The exercise asked which of 12 crystals that contain oxygen had a minimum direct gap of 2.689 eV, within 0.200 eV. The minimum direct gap was calculated with PBE+D2 in Quantum ESPRESSO, one candidate at a time. The structures used here had first been relaxed with a different method, PBEsol. The known mean atomic mass of each candidate is given below.

| candidate | mean atomic mass (u) |
|---|---|
| InNi2SbO6 (R3) | 45.0 |
| SiO2 (rutile) | 20.0 |
| Nb2O5 (Pmm2) | 38.0 |
| AlIn3O6 (R3) | 46.7 |
| CoAgO2 (P6_3/mmc) | 49.7 |
| InAgO2 (P6_3/mmc) | 63.7 |
| ScNbO4 (P2/c) | 33.6 |
| Ga2O3 (R-3c) | 37.5 |
| V2ZnO6 (C2) | 29.3 |
| MgZnO2 (P3m1) | 30.4 |
| MgZr2O5 (Cmcm) | 35.8 |
| V2CdO6 (C2/m) | 34.5 |

Among crystals that contain oxygen, earlier results showed that the minimum direct gap was mostly smaller where the mean atomic mass was higher. The search followed this trend.

The first candidate was Nb2O5, whose minimum direct gap came out as 2.162 eV. The value lay below the target, so the search moved to a lower mean atomic mass. For V2CdO6, with 34.5 u, the calculation gave 2.535 eV. This crystal fell within the tolerance, so the search was complete after two runs.